## Screening of crystals that contain oxygen by density

Which of 16 crystals that contain oxygen has a density of 6.3 g/cm³, within 0.1 g/cm³? Candidates were calculated one at a time with SevenNet-l3i5 in SevenNet.

The candidates, with their mean atomic mass as already known:

| candidate | mean atomic mass (u) |
|---|---|
| TiPbSeO2 (P4mm) | 73.2 |
| BaSrHfNbO6 (F-43m) | 59.2 |
| InCu7O4 (P2/m) | 52.0 |
| YIn2BiO6 (P-3m1) | 62.4 |
| TiSnPb2O6 (R3m) | 67.7 |
| Mg2Hg3O5 (Imm2) | 73.0 |
| SrPbS2O6 (Pm) | 45.5 |
| La2SnPbO6 (R-3) | 70.0 |
| Na2ZnGeO4 (C2/m) | 31.0 |
| ZrNb3O8 (Cmmm) | 41.5 |
| HfIn2CdO6 (P-6m2) | 61.7 |
| YVSi2O8 (I-4m2) | 27.0 |
| Sr3ZnFe2O6 (P4/mmm) | 44.7 |
| Sr2ZrTiO6 (P4mm) | 41.0 |
| TiO2 (rutile) | 26.6 |
| HfNb3O8 (P-42m) | 48.8 |

Among crystals that contain oxygen, earlier results had shown that the density was mostly higher where the mean atomic mass was higher. The candidates were picked with this in mind.

La2SnPbO6 came first and gave a density of 7.0 g/cm³.

This was too high, so a crystal with a lower mean atomic mass came next: HfIn2CdO6, whose mean atomic mass was 61.7 u. It gave 7.2 g/cm³.

With HfIn2CdO6, the result moved away from the target despite its mean atomic mass. The rule of thumb did not hold here, and the search went on. Being too high, the result pointed to a lower mean atomic mass. HfNb3O8 (48.8 u) was calculated next and gave 7.3 g/cm³.

Against the rule of thumb, HfNb3O8 took the result further from the target. The mean atomic mass was clearly not the only factor, and the search continued. Being too high, the result pointed to a lower mean atomic mass. ZrNb3O8 (41.5 u) was calculated next and gave 6.4 g/cm³.

Its result matched 6.3 g/cm³ within the tolerance, which made it the crystal looked for.